## Finding a target elastic constant C44 among crystals that contain carbon

The question is which of these 12 crystals that contain carbon has an elastic constant C44 of 117.26 GPa, within 5.00 GPa. The elastic constant C44 is calculated with SevenNet-l3i5 in SevenNet, one candidate at a time.

Earlier calculations give the formation energy for every candidate, listed below.

```
candidate           formation energy (eV/atom)
Mo2GeC (P-6m2)                         −0.0974
K2Pb2CS (P3m1)                          0.1463
MgTiInC (P-6m2)                        −0.2396
VGaC2 (P3m1)                            0.3851
Ti3Ta3Al2C4 (P3m1)                     −0.7496
HfWCN (P3m1)                           −0.7009
Nb5C2N3 (R-3m)                         −0.7839
HfTaNbC3 (I4mm)                        −0.7423
Mn6GaAuC2 (P4/mmm)                     −0.1234
Si5SnC6 (P31m)                         −0.0493
NbCrSi3C5 (P3m1)                       −0.0040
Si3Pb4C (P3m1)                          0.7839
```

The choice follows a trend seen in earlier results for crystals that contain carbon: those with a higher formation energy mostly have a lower elastic constant C44.

The search begins with Mn6GaAuC2, which gives 4.61 GPa. To bring the value up, the next candidate has a lower formation energy: Nb5C2N3 (−0.7839 eV/atom). The result is 130.61 GPa. Drawing a straight line through the last two results gives a formation energy of roughly −0.7139 eV/atom. The closest remaining match is HfWCN at −0.7009 eV/atom, with a result of 115.64 GPa. That result is within the tolerance of the target, so this is the crystal the search was after.